Here the goal is a minimum direct gap of 4.89 eV for SiC (wurtzite), within 0.02 eV, and the setting to vary is biaxial strain in the (10-10) plane. All runs use HSE06@PBE in GPAW 26.7.0. Structures came from an earlier relaxation with PBEsol. Settings other than 0, +1.5, +3 and +4.5 % could not be run, so only those values are covered.

Starting at 0 %, the result is 5.07 eV. With the first run at the end of the range already too high, the search could only move one way. Running +1.5 % gave 5.01 eV.

A straight line through the last two runs reaches the target at about +4.5 %. The nearest available setting is +4.5 %, which gives 4.86 eV. The target lies between the results at +1.5 % and +4.5 %, so the next run is at +3 %, in between. It gives 4.94 eV. Since +3 % and +4.5 % are adjacent settings and their results straddle 4.89 eV without either landing within tolerance, there is nothing more to try. The nearest is +4.5 %, giving 4.86 eV. Drawing a straight line between the two gives about +3.9 %.